At which biaxial strain in the (001) plane does Sc2AlN3 (Immm) have a mean nearest-neighbour distance of 2.1231 Å, within 0.0007 Å? This is determined with PBEsol calculations in the unnamed code. Permitted settings for the runs are -0.5, 0, +0.5 and +1 %. Intermediate values are not available.

A first calculation at 0 % yields 2.1248 Å.

The value is too high. Since stretching a crystal usually moves its atoms apart, the next run uses −0.5 %, which gives 2.1211 Å.

Look at −0.5 % and 0 %. No other setting lies between them. The target of 2.1231 Å falls between their results. But both results miss the tolerance. So the search ends with 0 % as the closest, at 2.1248 Å. Drawing a straight line between the two results gives about −0.23 %.